For MgO (rock salt), the task is to tune the biaxial strain in the (111) plane until the density is 3.506 g/cm³ to within 0.010 g/cm³. The calculations were done with PBEsol in Quantum ESPRESSO 7.5. Keep in mind that runs are only possible at 0, +1.5, +3 and +4.5 %, so the answer has to be one of those settings.

The first setting tried is 0 %, which gives 3.585 g/cm³.

As the value is too high and stretching a crystal usually lowers its density, the search shifts to +1.5 %. That run gave 3.499 g/cm³. That's within the tolerance, so the search is done.